**Selecting from crystals of space group Pm-3m by formation energy**

Here the question is which of 10 crystals of space group Pm-3m reaches a formation energy of -0.33 eV/atom, within 0.05 eV/atom. The candidates are calculated with vdW-DF-cx in SIESTA 5.4.2, one at a time.

Each candidate's volume per atom has been calculated before, and the values are summarised below.

```
candidate  volume per atom (Å³)
Ca3PbO                    22.33
Ca3BiN                    22.94
Sr3PbO                    27.00
Ca3SbN                    22.40
Na3LiH4                   13.15
Ba3PbO                    32.19
Ni3PtSi8                  14.19
Ca3TlN                    23.32
HfTa3C4                   11.31
NaLi3H4                   10.03
```

The choice is guided by earlier results for crystals of space group Pm-3m. In these, a larger volume per atom mostly comes with a lower formation energy.

First we calculate Ba3PbO and obtain -1.63 eV/atom. That is too low, so the next candidate should have a smaller volume per atom: Na3LiH4, at 13.15 Å³. It gives -0.31 eV/atom. This matches the target within the tolerance, so this crystal is the one we were looking for.